Screening sheets that contain selenium for a given ionisation energy

Search over 11 sheets that contain selenium for an ionisation energy of 5.09 eV, within 0.03 eV. Method: PBEsol+D3(BJ). Program: SIESTA 5.4.2. One candidate per run. Relaxation of the structures was done earlier, with PBE+D3(BJ). The band gap of each candidate is known from earlier calculations. The table lists them.

```
candidate            form  band gap (eV)
BiSbTe2Se    single layer            0.9
BiSb3Te4Se2  single layer            0.7
SnSeS        single layer            0.9
Sb2Te2Se         3 layers            0.3
Sb2Se3           3 layers            0.8
InSe             3 layers            0.8
BiSbTeSe2    single layer            0.9
GaSe         single layer            2.1
InCuP2Se6        2 layers            0.8
In8Te2Se5S   single layer            1.6
GaInSe2          2 layers            1.1
```

Among sheets that contain selenium, those with a larger band gap mostly have a higher ionisation energy. The search uses this. Starting with GaSe gives an ionisation energy of 5.86 eV. The result is above the target. GaInSe2 has a smaller band gap (1.1 eV) and is tried next. It gives 5.72 eV. Too high, so the search moves to a smaller band gap. Sb2Te2Se has 0.3 eV and gives 4.69 eV. A straight line through the last two points meets the target near a band gap of 0.6 eV. Among those left, BiSb3Te4Se2 is nearest with 0.7 eV. Its result is 5.11 eV. That matches 5.09 eV. Search done after four runs.